For IrRuO4 (Cmmm), the biaxial strain in the (010) plane is sought at which the density comes to 9.67 g/cm³ within 0.02 g/cm³. The runs use r2SCAN in VASP 6.6.1. Calculations are available only at the following settings: -2.4, -1.6, -0.8 and 0 %.

The first run, at 0 %, gives 9.33 g/cm³. The result is too low, and because stretching a crystal usually lowers its density, the next setting is -1.6 %. It yields 9.56 g/cm³. A straight line through the last two runs reaches the target at about -2.37 %. The nearest available setting, -2.4 %, gives 9.68 g/cm³. With this value inside the tolerance, the search is complete after three runs.